The aim here is to find the share of Pb replaced by Ba at which the formation energy of Pb2SO5 (C2/m) comes to -2.114 eV/atom, within 0.050 eV/atom. Each step is a PBE calculation run in Quantum ESPRESSO. Since calculations could be done at 0, 25, 50, 75 and 100 % only, the question must be answered among these values.

We begin at 25 % and obtain -1.649 eV/atom. This is too high, and a single run does not tell us which way to move, so a second run is made at 50 %. It gives -1.888 eV/atom. Fitting a straight line to the last two runs puts the target at about 74 %. We take 75 %, as close as we can get, and find -2.119 eV/atom. We have thus reached -2.114 eV/atom within the tolerance, and the search finishes here.

The complete sequence of runs is set out in the following table.

```
share replaced (%)  formation energy (eV/atom)
25                                      -1.649
50                                      -1.888
75                                      -2.119
```